Goal: find the biaxial strain in the (111) plane at which TiRu (CsCl type) has a density of 8.462 g/cm³ (±0.020 g/cm³). All runs used PBE in GPAW. Runs are only available at 0, +1.2, +2.4 and +3.6 %.

A first run at +3.6 % gives 8.129 g/cm³. Stretching a crystal usually lowers its density. With the current value too low, that points to +2.4 %, and the run there gives 8.241 g/cm³. The last two runs, joined by a straight line, put the target near 0.0 %. The closest available, 0 %, gives 8.457 g/cm³. 8.457 g/cm³ at 0 % is close enough to 8.462 g/cm³. That took three runs.